## Searching crystals that contain nitrogen for a wanted band gap

The question was which of these 13 crystals that contain nitrogen has a band gap of 0.9 eV, give or take 0.2 eV. I ran the candidates one by one with PBEsol+D3 in GPAW 26.7.0. The structures were relaxed with r2SCAN before these calculations.

For guidance I used the mean atomic mass, which is known for all of them:

<table>
<tr><th>candidate</th><th>structure</th><th>mean atomic mass (u)</th></tr>
<tr><td>Ga6As5N</td><td>P31m</td><td>67.2</td></tr>
<tr><td>Al3SbPN</td><td>Cm</td><td>41.3</td></tr>
<tr><td>InSiCN</td><td>P3m1</td><td>42.2</td></tr>
<tr><td>AlN</td><td>wurtzite</td><td>20.5</td></tr>
<tr><td>Ga3AlN4</td><td>Cm</td><td>36.5</td></tr>
<tr><td>Al6AsN5</td><td>Cm</td><td>25.6</td></tr>
<tr><td>Si5GeN8</td><td>Pm</td><td>23.2</td></tr>
<tr><td>AlGa3As3N</td><td>Pmm2</td><td>59.4</td></tr>
<tr><td>AlGa2N3</td><td>Imm2</td><td>34.7</td></tr>
<tr><td>AlIn2Si3C3N3</td><td>P31m</td><td>34.9</td></tr>
<tr><td>SiCN2</td><td>Pmn2_1</td><td>17.0</td></tr>
<tr><td>AlSiCN</td><td>P3m1</td><td>20.3</td></tr>
<tr><td>Ga6AsN5</td><td>P31m</td><td>46.9</td></tr>
</table>

Among crystals that contain nitrogen, a higher mean atomic mass mostly goes with a smaller band gap. That guides the choice here.

1. First up was AlN. The result was 4.2 eV.
2. Too high. Next was Ga6AsN5, with a higher mean atomic mass of 46.9 u. The result was 1.0 eV.

That matches 0.9 eV within the tolerance. This is the one. It took two runs.